Among 9 films with (010) faces, a crystal with an ionisation energy of 5.5 eV, within 0.1 eV, was sought by calculating the ionisation energy of one candidate after another with PBE in VASP. All calculations start from geometries that had been relaxed with PBEsol.

For each candidate, the band gap had already been calculated. These values are as follows.

| candidate | crystal structure | film | band gap (eV) |
|---|---|---|---|
| Ge5Te4S(010) | Cm | 4.1 Å | 0.551 |
| ScAlN2(010) | C2/m | 7.6 Å | 0.703 |
| Si2N2O(010) | Cmc2_1 | 8.3 Å | 3.023 |
| PdSeS(010) | P2_12_12_1 | 8.6 Å | 0.175 |
| Ge2N2O(010) | Cmc2_1 | 8.7 Å | 1.695 |
| HfO2(010) | P2_1/c | 7.8 Å | 1.825 |
| ZnCdHgTe3(010) | Imm2 | 9.0 Å | 1.170 |
| GaAlN2(010) | Pmc2_1 | 5.4 Å | 2.315 |
| MgGeN2(010) | Pna2_1 | 10.0 Å | 2.178 |

The choice was guided by earlier results for films with (010) faces, in which a larger band gap usually accompanied a higher ionisation energy.

A calculation for PdSeS(010), the first candidate, yields 4.8 eV. As the value is below the target, ScAlN2(010) is chosen next for its larger band gap of 0.703 eV, and it gives 3.8 eV. Against the general tendency, ScAlN2(010) lies further from the target, indicating that other factors besides the band gap play a part. As the value is below the target, MgGeN2(010) is chosen next for its larger band gap of 2.178 eV, and it gives 5.5 eV. This crystal is therefore the one that was sought, and the search ended there.